### Which of the crystals of space group Pm-3 has the wanted bulk modulus

Question: which of 13 crystals of space group Pm-3 has a bulk modulus of 199.09 GPa, within 5.00 GPa? We calculate the bulk modulus one candidate at a time, using PBEsol in the unnamed code. For each candidate, the formation energy is known from earlier calculations. The table lists these values.

```json
[
  {"candidate": "PtRhMo6", "formation energy (eV/atom)": -0.0638},
  {"candidate": "Nb6BiSb", "formation energy (eV/atom)": -0.1881},
  {"candidate": "RhIrMo6", "formation energy (eV/atom)": -0.0564},
  {"candidate": "V6CoRh", "formation energy (eV/atom)": -0.2719},
  {"candidate": "Ta7Ir", "formation energy (eV/atom)": -0.2228},
  {"candidate": "TaW7", "formation energy (eV/atom)": 0.1038},
  {"candidate": "Nb6AlIr", "formation energy (eV/atom)": -0.3356},
  {"candidate": "Ta6AlNi", "formation energy (eV/atom)": -0.0743},
  {"candidate": "RhIrW6", "formation energy (eV/atom)": 0.0113},
  {"candidate": "Ta6RhIr", "formation energy (eV/atom)": -0.4018},
  {"candidate": "CuPtMo6", "formation energy (eV/atom)": -0.0058},
  {"candidate": "V6GeSn", "formation energy (eV/atom)": -0.2369},
  {"candidate": "V6AlSn", "formation energy (eV/atom)": -0.1163}
]
```

Earlier results for crystals of space group Pm-3 show a trend. Those with a higher formation energy mostly have a higher bulk modulus. We use this to guide the choice.

The first candidate is CuPtMo6. Its bulk modulus comes out as 273.51 GPa. Too high. We move to a lower formation energy and try Ta7Ir (-0.2228 eV/atom). The result is 233.07 GPa. Since the value is too high, we look for a lower formation energy. Nb6AlIr has -0.3356 eV/atom. It gives 204.08 GPa. This crystal meets the target of 199.09 GPa within the tolerance. We stop here, after three runs.